For InPd (CsCl type), the pressure is sought at which the shortest interatomic distance equals 2.880 Å to within 0.004 Å. The calculations employ PBE and were run in the unnamed code. Only the settings -2, -1, 0, 0.9, 2.1, 4.5, 9, 15, 22.5 and 30 GPa are open to calculation in the present work.

The initial run was made at 15 GPa and produced 2.768 Å. Because pressure usually brings the atoms closer together, a value that is too low indicates which side of the range to pursue. The run at 0 GPa was chosen on that basis and yields 2.862 Å. A straight line through the last two runs reaches the target at about −2.87 GPa. The nearest available setting is −2 GPa, which gave 2.881 Å. This value agrees with the target of 2.880 Å within the tolerance, and the search ends here.

The table below gives the complete record of runs, arranged in the order in which they were made.

| pressure (GPa) | shortest distance (Å) |
|---|---|
| 15 | 2.768 |
| 0 | 2.862 |
| −2 | 2.881 |